The pressure at which the volume per atom of ZnAu (CsCl type) reaches 15.0 Å³ within 0.1 Å³ is sought. It is determined by PET-OMat-S calculations with UPET. Results can be obtained at 0, 5, 10 and 15 GPa and at no intermediate or additional settings.

A first run is made at 5 GPa, giving 15.5 Å³.

It is known that pressure lowers the volume per atom. With the current value too high, 15 GPa was therefore chosen next, and 14.6 Å³ was obtained.

A straight line through the last two runs reaches the target at about 10.6 GPa. The nearest available setting is 10 GPa, which gives 15.0 Å³.

The target of 15.0 Å³ is thus met within the tolerance, and the search is concluded after three runs.

All runs described above are listed below in the order in which they were made.

| pressure (GPa) | volume per atom (Å³) |
|---|---|
| 5 | 15.5 |
| 15 | 14.6 |
| 10 | 15.0 |